Which of 12 crystals of space group Pm has a bulk modulus of 75.0 GPa, within 1.0 GPa? The bulk modulus is calculated with Stillinger-Weber in LAMMPS 22 Jul 2025 for one candidate at a time. Values of the mean nearest-neighbour distance for all candidates are available from earlier calculations and appear below.

```
candidate      mean nearest-neighbour distance (Å)
CdHg3Te2Se2                                  2.675
Hg4TeSe2S                                    2.604
Cd4TeSe2S                                    2.599
Zn3HgSeS3                                    2.400
Cd4Hg4SeS7                                   2.535
Zn2Hg2Te3Se                                  2.595
Zn8Te3Se2S3                                  2.446
ZnCd3TeSe2S                                  2.530
Zn2Hg4Te3SeS2                                2.545
Zn4TeSe2S                                    2.435
Zn7HgTe7Se                                   2.610
Zn3Hg2TeSe2S2                                2.461
```

For crystals of space group Pm, earlier results indicate that the bulk modulus is mostly lower where the mean nearest-neighbour distance is larger. The search uses this as a guide.

1. For Zn7HgTe7Se, the first candidate, the result is 57.2 GPa.
2. With the result below the target, Zn3Hg2TeSe2S2 is chosen for its smaller mean nearest-neighbour distance of 2.461 Å. It gives 65.8 GPa.
3. Since the result is too low, the next candidate has a smaller mean nearest-neighbour distance. This is Zn3HgSeS3, at 2.400 Å, and it gives 75.4 GPa.

The crystal thus meets the target within the tolerance, and the search ended.